We wanted to find the strain along [111] under uniaxial stress at which the mean nearest-neighbour distance of Hf4BC3 (Pm-3m) came to 2.353 Å, within 0.001 Å, and answered this with PET-MAD-S 1.6 calculations in UPET. Only 0, +0.8, +1.6 and +2.4 % were open to calculation, so the answer had to be chosen from among these values.

At 0 %, the first calculation gave 2.341 Å. At this stage the value was too low. It is known that stretching a crystal usually moves its atoms apart. The search therefore continued with +0.8 %, and the result was 2.345 Å. Treating the last two results as lying on a straight line gave an estimate of about +2.40 %, so the next run was made at +2.4 %, yielding 2.353 Å. This was within the tolerance of the target, and the search ended after three runs.

The runs, in the order in which they were made, were as follows.

```
strain (%)  mean nearest-neighbour distance (Å)
0                                         2.341
0.8                                       2.345
2.4                                       2.353
```